# Search among crystals of space group R3m for a specified volume per atom

This section describes a search among 8 crystals of space group R3m for a volume per atom of 15.72 Å³ (tolerance 0.50 Å³). Candidates were calculated sequentially with MACE-MPA-0 in MACE.

The candidates and their known mean atomic mass are as follows.

```
candidate	mean atomic mass (u)
Ga5Sb2As3	81.7
BeGeAsP	46.9
CeGa3B3	54.5
AlGa3AsP3	50.5
Ga4CdAs4Se	77.0
AlCuO2	30.6
Co2NiPt	92.9
CdPbSeS	107.7
```

Earlier results for crystals of space group R3m show that those with a higher mean atomic mass mostly have a larger volume per atom, and this trend was used to guide the choice of candidates.

We began with AlGa3AsP3, obtaining a volume per atom of 21.48 Å³. Since the result is too high, a candidate with a lower mean atomic mass was selected, namely AlCuO2 (30.6 u), which gives 11.57 Å³. The last two results, connected by a straight line, point to a mean atomic mass of around 38.9 u. Of those remaining, BeGeAsP lies nearest at 46.9 u and yields 18.90 Å³. The search ended without success. Judging from the values already computed and from the rule by which candidates were chosen, a suitable crystal would have its mean atomic mass in the range 30.6 u to 46.9 u. No remaining candidate meets this condition. Of those calculated, BeGeAsP came closest, at 18.90 Å³.